Which of 13 crystals that contain gallium reaches a band gap of 0.95 eV, within 0.20 eV, is settled by calculation. With HSE06 in VASP 6.6.1, the candidates are treated one at a time. All crystal structures were first relaxed with a different method, namely r2SCAN+rVV10, and then used in these calculations. Before any calculation, we have the mean atomic mass of each candidate, as listed below.

```
candidate	mean atomic mass (u)
Ga2PN (Amm2)	46.1
Ga2BN3 (Amm2)	32.0
Ga4GeTe6S (P-3m1)	95.8
GaIn2N3 (Cmcm)	56.9
Ga2TeI2O (Pmm2)	89.5
ScGaGe2Te5 (P3m1)	99.8
Ga2Ge2Te5 (P-3m1)	102.5
GaB2N3 (C2/m)	22.2
GaB2N3 (Amm2)	22.2
GaIn7WSe7 (P3m1)	100.6
GaGeTe3 (P-31m)	105.0
GaB5N6 (P-62m)	17.3
Ga2Fe2S5 (P-3m1)	45.7
```

Within crystals that contain gallium, earlier results show a higher mean atomic mass mostly paired with a smaller band gap, and this is what guides the choice here.

1. The search starts with GaIn7WSe7. Its band gap is 0.00 eV.
2. Since the value is too low, the next candidate is Ga2TeI2O, with a lower mean atomic mass of 89.5 u. Its result is 0.00 eV.
3. To bring the value up, we move to a lower mean atomic mass and take Ga2PN, at 46.1 u. The calculation gives 0.83 eV.

Since the result is within the tolerance, the search has found its crystal.